### ZrMoN2 (P-6m2): the strain along [0001] under uniaxial stress for a given density of states near the Fermi level

Wanted is the strain along [0001] under uniaxial stress at which the density of states near the Fermi level of ZrMoN2 (P-6m2) comes to 0.529 states/eV per atom, give or take 0.008 states/eV per atom. The answer comes from calculations with PBEsol in the unnamed plane-wave code. Runs are possible only at -1.2, 0, +1.2 and +2.4 %.

A first calculation at +2.4 % yields 0.404 states/eV per atom. The first run used a setting at one end of the range. Its value was too low. Only settings on one side remain. The next run uses 0 %. It gives 0.529 states/eV per atom. The result is close enough to the target. No further runs are needed.